The aim is to find, by calculation with SevenNet-0 in SevenNet, the biaxial strain in the (001) plane for which the volume per atom of NiAg2Sn (Pm) equals 17.66 Å³ within 0.02 Å³. Calculations are available at 0, +1.2, +2.4 and +3.6 % and at no other settings.

At 0 %, the starting point, the result is 17.52 Å³.

It is known that stretching a crystal usually gives it more volume. Given a value that is too low, the search turns to +1.2 %, where the result is 17.67 Å³.

With 17.67 Å³ at +1.2 %, the target of 17.66 Å³ is reached within the tolerance. The search took two runs.